Tuning the band gap of Se (P3_121) through the biaxial strain in the (0001) plane

We vary the biaxial strain in the (0001) plane for Se (P3_121). The goal is a band gap of 0.701 eV, within 0.020 eV. The calculations use PBE+D3(BJ) in VASP 6.6.1. Settings in between cannot be run. The allowed settings are 0, +1.5, +3 and +4.5 %.

We start at 0 %. The result is 0.451 eV. The first run was made at an extreme setting. Its result was too low. That leaves only the settings on one side. The next choice is +3 %, which gives 0.701 eV. The tolerance is met. The search took two runs in total.